Using LDA in GPAW, we calculate the Fermi velocity of 10 crystals of space group R3m one after another until one reaches 1.75 ×10⁵ m/s within 0.20 ×10⁵ m/s. The calculations start from structures relaxed with rev-vdW-DF2.

Each candidate's mean atomic mass, known in advance, appears in the table below.

```json
[
  {"candidate": "GaCuO2", "mean atomic mass (u)": 41.3},
  {"candidate": "ZrPbSeC", "mean atomic mass (u)": 97.4},
  {"candidate": "NbS2", "mean atomic mass (u)": 52.3},
  {"candidate": "VGe2As", "mean atomic mass (u)": 67.8},
  {"candidate": "WC", "mean atomic mass (u)": 97.9},
  {"candidate": "CdTe2C", "mean atomic mass (u)": 94.9},
  {"candidate": "TaC", "mean atomic mass (u)": 96.5},
  {"candidate": "HgSnTeSe", "mean atomic mass (u)": 131.5},
  {"candidate": "Mn2PBr", "mean atomic mass (u)": 55.2},
  {"candidate": "GaAgTe2", "mean atomic mass (u)": 108.2}
]
```

For crystals of space group R3m, earlier results link a higher mean atomic mass to a higher Fermi velocity in most cases, which directs the search.

1. The first candidate, HgSnTeSe, gives 7.44 ×10⁵ m/s.
2. Since the result is too high, the next candidate has a lower mean atomic mass. For NbS2 (52.3 u), we obtain 2.33 ×10⁵ m/s.
3. The last two results place the target at a mean atomic mass of about 43.3 u on a straight line. Nearest among the remaining crystals is GaCuO2 (41.3 u), which gave 1.72 ×10⁵ m/s.

This crystal meets the requirement, and no further candidates need checking.